Goal: the share of P replaced by As at which Mg3P2 (Pn-3m) has a formation energy of -0.464 eV/atom, within 0.002 eV/atom. Calculations with PBEsol in VASP. Only 0, 25, 50, 75 and 100 % are available as settings.

First run at 0 %: -0.472 eV/atom.
Since the first run already sat at an end of the range and came out too low, the search can only move the other way. 25 % gives -0.463 eV/atom.
This lies within tolerance. No further runs are needed.
An interpolation between runs puts exactly -0.464 eV/atom at about 22.2 %.